The task is to find, among 12 crystals that contain indium, one whose band gap is 1.5 eV to within 0.1 eV. Each candidate is calculated in turn with optB86b-vdW in VASP. The crystal structures were relaxed beforehand with a different method, PBE.

The table below lists the mean atomic mass of each candidate, which is already known.

\begin{tabular}{lrr}
\hline
candidate & structure & mean atomic mass (u) \\
\hline
InBiTeS2 & Imm2 & 103.10 \\
ScAl2InO6 & P2\_1/c & 30.97 \\
AlInO3 & R32 & 37.96 \\
MnInNi2 & Heusler & 71.79 \\
InAlN2 & Pna2\_1 & 42.45 \\
InSbTeS2 & Imm2 & 85.66 \\
In2Ni3Sb2 & Cm & 92.75 \\
InAsTeS2 & Imm2 & 76.29 \\
In3Pd2 & P-3m1 & 111.46 \\
In2S3 & R-3c & 65.16 \\
InAgSe & P4/mmm & 100.55 \\
InCu7O4 & C2/m & 51.97 \\
\hline
\end{tabular}

Earlier results for crystals that contain indium show that those with a higher mean atomic mass mostly have a smaller band gap. We use this to guide the choice.

1. The search starts at In2Ni3Sb2, and the band gap we obtain is 0.0 eV.
2. The result is below the target, so the next candidate should have a lower mean atomic mass. We take InAlN2, whose mean atomic mass is 42.45 u, and get 1.5 eV.

This crystal meets the target of 1.5 eV within the tolerance, so it is the one we were looking for. The search took two runs.